The target is a maximum zone-centre phonon frequency without LO shift of 289 cm⁻¹, within 20 cm⁻¹. The candidates are 13 crystals of three elements. Each is calculated in turn with PET-MAD-S 1.6 in UPET.

The mean nearest-neighbour distances below are taken from earlier calculations, one per candidate.

```
candidate  structure  mean nearest-neighbour distance (Å)
Al2GaN3        I-4m2                                 1.90
NaMgP         P6_3mc                                 2.66
Y2Sc3N5         C2/m                                 2.27
K2MgI4        I4/mmm                                 3.07
MoTeO6          Cmcm                                 1.89
YZrHf2         P-6m2                                 3.18
Zn4SeS3         Pmm2                                 2.35
HfNbC            R3m                                 2.21
W2SiC          P-6m2                                 2.30
LiSbTe2         R-3m                                 3.03
TiTaW6          Pmmm                                 2.75
BeGeAs2         P3m1                                 2.32
K2PdF4        P4/mmm                                 2.20
```

The choice rests on earlier results for crystals of three elements. There, a larger mean nearest-neighbour distance mostly comes with a lower maximum zone-centre phonon frequency without LO shift. The first calculation is for Al2GaN3. It yields 783 cm⁻¹. This is too high. So a crystal with a larger mean nearest-neighbour distance comes next. That is TiTaW6, with a mean nearest-neighbour distance of 2.75 Å. It gives 262 cm⁻¹. The linear estimate from the last two results is a mean nearest-neighbour distance of about 2.71 Å. The closest remaining candidate is NaMgP, with 2.66 Å. Its result is 366 cm⁻¹. Final step: no candidate qualifies. The results so far call for a mean nearest-neighbour distance between 2.66 Å and 2.75 Å. The search rule points to the same range. None of the candidates not yet tried lies there. Of all three runs, the closest result was 262 cm⁻¹, for TiTaW6.